On the strain along [110] under uniaxial stress needed for a given density in NiPt2Ru (P4/mmm)

At which strain along [110] under uniaxial stress does the density of NiPt2Ru (P4/mmm) reach 17.00 g/cm³, within 0.01 g/cm³? Calculations with PBEsol in Quantum ESPRESSO answer this. Runs could be performed at -3.6, -2.4, -1.2 and 0 % and at no other settings.

Starting at 0 %, the value obtained is 16.92 g/cm³.

The value so far was too low. Since stretching a crystal usually lowers its density, the next run moved to −2.4 %, which gave 17.10 g/cm³.

Drawing a straight line through the last two results puts the target near −1.1 %, so the next run is at −1.2 %, the closest setting available. It gives 17.01 g/cm³.

The result falls within the tolerance, which concluded the search.